The task is to find the biaxial strain in the (001) plane at which GaP (zinc blende) has an in-plane stress of -3.1 GPa, to within 0.3 GPa. Each run uses PET-OMAD-S in UPET. Runs can only be done at -2.4, -1.2, +1.2 and +2.4 %. Nothing in between is available.

A first run at +1.2 % gives a value of 1.4 GPa. So far the result is too high. It is known that more stretching needs more tensile stress. This points to -2.4 % as the next setting, and it gives -3.2 GPa. That is close enough to the target of -3.1 GPa, so the search stops here after two runs.